Among 12 crystals that contain lanthanum, a crystal is sought whose band gap is 2.998 eV, within 0.100 eV. Each candidate is calculated in turn with PBE, using VASP.

From earlier calculations, the candidates have the following values of formation energy.

| candidate | structure | formation energy (eV/atom) |
|---|---|---|
| LaSc2AlO6 | P3m1 | -3.0228 |
| La2FeMoGe2 | P-4m2 | -0.3847 |
| LaLuSc2O6 | I-42m | -3.4048 |
| La2LuAlO6 | P4/mmm | -3.2201 |
| LaSeBr | Pnma | -1.9987 |
| KLaZr2O6 | Fm-3m | -3.1125 |
| La2MoSbTe2 | P-4m2 | -0.6128 |
| LaNiPt4 | Cmmm | -0.7101 |
| NaLaZr2O6 | I-42m | -3.1887 |
| LaLuO3 | R-3c | -3.5437 |
| LaPd2P2 | I4/mmm | -1.0173 |
| LaTaO4 | I-4m2 | -3.1530 |

For crystals that contain lanthanum, previous results indicate that the band gap is mostly smaller where the formation energy is higher. Candidates are chosen accordingly.

1. The first candidate is La2FeMoGe2, whose band gap comes out as 0.000 eV.
2. The value lies below the target. The next candidate has a lower formation energy: LaSc2AlO6, at -3.0228 eV/atom, which gives 3.045 eV.

This lies within the tolerance of the target, and the crystal is the one looked for. The search ends after two runs.